A screen of crystals of space group C2 by density

Which of 13 crystals of space group C2 reaches a density of 4.233 g/cm³, to within 0.200 g/cm³? Candidates are calculated in turn with PBE+D3(BJ) in VASP.

The table gives the known mean atomic mass of every candidate.

\begin{tabular}{lr}
\hline
candidate & mean atomic mass (u) \\
\hline
GaB5Sb3N3 & 44.3 \\
GeSnSe4 & 84.5 \\
BiSbBr6 & 101.3 \\
ZrTiI8 & 115.4 \\
SiPbBr6 & 89.3 \\
SiGeO4 & 27.5 \\
Hg3SeS2 & 124.1 \\
NbI2O & 90.7 \\
AlGaCl6 & 38.7 \\
SnSiO4 & 35.1 \\
NiOsCl6 & 57.7 \\
Mg10GeBi & 43.7 \\
ZnHg2Te3 & 141.6 \\
\hline
\end{tabular}

Earlier results for crystals of space group C2 show that those with a higher mean atomic mass mostly have a higher density, and this guides the choice of candidates.

1. For SnSiO4, the first candidate, the result is 3.349 g/cm³.
2. With the result below the target, the search moves to a higher mean atomic mass and takes NiOsCl6 (57.7 u), which gives 4.339 g/cm³.

This is the crystal sought, and the search ends.